Which pressure brings the lattice parameter a of Lu2TlAg (Heusler) to 7.2559 Å? We accept anything within 0.0080 Å. To find out, we run r2SCAN in VASP. Nothing between the listed points is computed. The available settings are 0, 1.5, 3, 4.5 and 6 GPa.

We start at 4.5 GPa. The result is 7.1228 Å. The value came out too low. What we know is that pressure usually shortens the lattice parameters. So 1.5 GPa is the sensible next step. It gives 7.2038 Å. From a straight line through the last two runs, the target sits at roughly -0.4 GPa. Running at 0 GPa, the closest option, gives 7.2509 Å. This is close enough to 7.2559 Å. We are done, after three runs.